Mean nearest-neighbour distance across crystals of space group P4/mmm: looking for a match

Target: a mean nearest-neighbour distance of 2.10 Å, within 0.04 Å, among 9 crystals of space group P4/mmm. Calculations are PBE in VASP, one candidate per run. For each candidate I already have the mean atomic mass:

| candidate | mean atomic mass (u) |
|---|---|
| InCuTe2 | 108 |
| TlBiSeO | 127 |
| Hf3SnO8 | 65 |
| InCu2Sb | 91 |
| YbLaTi2O6 | 50 |
| In2TeS | 97 |
| Cs2SnPbCl6 | 80 |
| Nd2VCrO6 | 49 |
| HgPb3Te2S2 | 143 |

I go by a trend among crystals of space group P4/mmm: a higher mean atomic mass usually comes with a larger mean nearest-neighbour distance. Starting with InCuTe2, I get a mean nearest-neighbour distance of 2.94 Å. Too high. I moved to Nd2VCrO6, whose mean atomic mass is lower (49 u), and got 2.08 Å. Close enough to 2.10 Å. This is the one.